Crystals of three elements: a search by band gap

The task is to find, among 13 crystals of three elements, a crystal whose band gap is 2.5 eV within 0.1 eV. I run optB88-vdW in VASP for one candidate after another. I took crystal structures that had already been relaxed with r2SCAN+D3(BJ). The mean atomic mass of each candidate is already known and listed below.

```
candidate	mean atomic mass (u)
Mo2Se3S (Pmn2_1)	76.81
NbBr3O (C2/m)	69.72
PtTeSe (P-3m1)	133.88
TeH3C4 (P2_1/c)	22.33
PtTeSe (P3m1)	133.88
Mo4Te3Se5 (Pm)	96.79
HfPtSe4 (P2/m)	114.91
TaWS4 (R3m)	82.17
H3C4S (P2_1/c)	10.39
ZnGe2H6 (P2_1/c)	24.08
TaMo3S8 (P-6m2)	60.44
W2Se3S (C2/m)	106.11
PtTeS (P3m1)	118.25
```

To pick candidates, I rely on what earlier results show for crystals of three elements: those with a higher mean atomic mass mostly have a smaller band gap.

1. The first candidate is TeH3C4, and its band gap comes out as 1.9 eV.
2. The result is below the target. I therefore choose H3C4S, with a lower mean atomic mass of 10.39 u, and get 2.5 eV.

I have found my crystal. H3C4S comes to 2.5 eV, after two runs in total.